Setting biaxial strain in the (0001) plane so that Ti (hcp) has the wanted c-axis product of resistivity and mean free path

Question: at which biaxial strain in the (0001) plane does the c-axis product of resistivity and mean free path of Ti (hcp) reach 9.759 ×10⁻¹⁶ Ω m², within 0.020 ×10⁻¹⁶ Ω m²? Answered with PBE calculations in VASP. Only the settings -2.4, -1.6, -0.8 and 0 % are open for runs.

Starting at -1.6 %, the result is 9.888 ×10⁻¹⁶ Ω m². Too high. One run does not show which way to go, so a second run is made at -0.8 %: 9.917 ×10⁻¹⁶ Ω m².

Wrong direction. Next run on the other side, at -2.4 %: 9.746 ×10⁻¹⁶ Ω m². That is near enough to 9.759 ×10⁻¹⁶ Ω m², so the search ends after three runs.